Here's the question: at which strain along [110] under uniaxial stress does the volume per atom of GaSb (zinc blende) reach 30.091 Å³, to within 0.020 Å³? We answer it with PBE calculations in GPAW 26.7.0. Before guessing, remember that the setting can only be 0, +1, +2 and +3 %, because those are the runs we are able to do.

First we try 0 %, which gives 29.943 Å³.

We are too low at this point. The physics helps here: stretching a crystal usually gives it more volume. So we move to +2 %, and that gives 30.258 Å³.

Put a straight line through the last two results and it crosses the target around +0.9 %. The closest setting on offer is +1 %, which gives 30.099 Å³.

That is within the tolerance, so we stop.